**Selecting from crystals of the Cu3Au type by maximum zone-centre phonon frequency without LO shift**

Among 9 crystals of the Cu3Au type, we looked for a maximum zone-centre phonon frequency without LO shift of 370.0 cm⁻¹, within 6.0 cm⁻¹. The maximum zone-centre phonon frequency without LO shift was computed with MEAM in LAMMPS 22 Jul 2025 for one candidate at a time.

The known mean atomic mass of every candidate is listed below.

| candidate | mean atomic mass (u) |
|---|---|
| Fe3Pt | 91 |
| Al3Co | 35 |
| TiPt3 | 158 |
| NiPt3 | 161 |
| Cu3Pt | 96 |
| Ni3Pd | 71 |
| TiAl3 | 32 |
| TiNi3 | 56 |
| MnNi3 | 58 |

The choice of candidates followed a trend from earlier results for crystals of the Cu3Au type. In these, the maximum zone-centre phonon frequency without LO shift mostly falls as the mean atomic mass rises. The first candidate is Fe3Pt. Its maximum zone-centre phonon frequency without LO shift is 229.6 cm⁻¹. The value is too low. The next candidate, TiAl3, has a lower mean atomic mass of 32 u and gives 373.1 cm⁻¹. This is the crystal that was sought.